This section searches 8 crystals of space group Fd-3m that contain oxygen for one whose maximum zone-centre phonon frequency without LO shift equals 550 cm⁻¹, allowing a deviation of 8 cm⁻¹. Each candidate is calculated separately in the unnamed plane-wave code with PBE. Earlier calculations provide the volume per atom for every candidate. These values are collected below.

```
candidate  volume per atom (Å³)
CsTe2O6                   16.43
LiTe2O6                   15.89
RbTe2O6                   16.22
NaTe2O6                   15.94
CsS2O6                    11.45
AgPO3                     10.02
KTe2O6                    16.10
CsSe2O6                   13.68
```

In selecting candidates, use is made of the observation, based on earlier results for crystals of space group Fd-3m that contain oxygen, that a larger volume per atom is mostly associated with a lower maximum zone-centre phonon frequency without LO shift.

As the first candidate, CsS2O6 is calculated, yielding a maximum zone-centre phonon frequency without LO shift of 716 cm⁻¹. Since the result exceeds the target, the next candidate is chosen with a larger volume per atom. This is NaTe2O6, with a volume per atom of 15.94 Å³, and its calculation yields 560 cm⁻¹. The straight line defined by the last two results reaches the target at a volume per atom of approximately 16.23 Å³. The next calculation is therefore made for RbTe2O6, whose volume per atom of 16.22 Å³ is closest, and gives 541 cm⁻¹. To raise the result, a candidate with a smaller volume per atom is selected, namely KTe2O6 (16.10 Å³). It yields 549 cm⁻¹. As this value is within the tolerance of the target, the search is concluded, and this crystal is the one sought.